The isotopically pure lattice thermal conductivity at 300 K of BaF2 (fluorite) depends on the biaxial strain in the (001) plane. Using PET-OMAD-S in UPET 0.3.1, we search for the setting that brings it to 6.24 W/(m K), within 0.10 W/(m K). Runs are available at -3, -2, -1 and 0 % and at no other settings.

The first run, at 0 %, gives 5.62 W/(m K). An extreme setting was tried first. Its result falls short of the target, which leaves settings on one side only. Next: -1 %, with 6.24 W/(m K). With this value the target of 6.24 W/(m K) is met within the tolerance, and the search is finished.